**Rb5ICl4 (P4/mmm): pressure for a specified minimum direct gap**

At which pressure does Rb5ICl4 (P4/mmm) have a minimum direct gap of 4.098 eV, within 0.010 eV? This is determined with PBE calculations in GPAW 26.7.0. Permitted settings for the runs are 0, 0.5, 1 and 1.5 GPa. Intermediate values are not available.

The first run, at 0 GPa, gives 3.889 eV. The opening run at the end of the available range fell short of the target. With one side excluded, 1 GPa is tried next. It gives 4.100 eV. The result lies within the tolerance, and no further runs are needed. An interpolation between runs puts the exact value of 4.098 eV near 0.991 GPa.